Tuning the volume per atom of LaAl2B (P6_222) by strain along [11-20] under uniaxial stress

The question is at which strain along [11-20] under uniaxial stress the volume per atom of LaAl2B (P6_222) reaches 18.25 Å³, within 0.01 Å³. Calculations with PET-OMAD-S in UPET 0.3.1 answer it. Each run must use one of the settings -2, -1, 0, +1 and +2 %.

Starting at -1 % gives a value of 18.10 Å³. The value so far is too low. It is known that stretching a crystal usually gives it more volume. The next setting is chosen on the side this points to. That setting is +1 %. It gives 18.25 Å³. The tolerance is met. The search is complete after two runs.